I looked for the share of Au replaced by Ga that brings the lattice parameter a of Au (fcc) to 4.164 Å, within 0.001 Å, using CHGNet 0.3.0 in the chgnet package and trying one setting after another. Bear in mind that the calculations can be set up at 0, 3.7, 6.25 and 12.5 % and at no other settings.

I started at 6.25 % and got 4.160 Å. It was too low, and without a second point I had no idea which way to go, so I ran 3.7 % as well, giving 4.164 Å. Since this lies within the tolerance, the search was complete after two runs.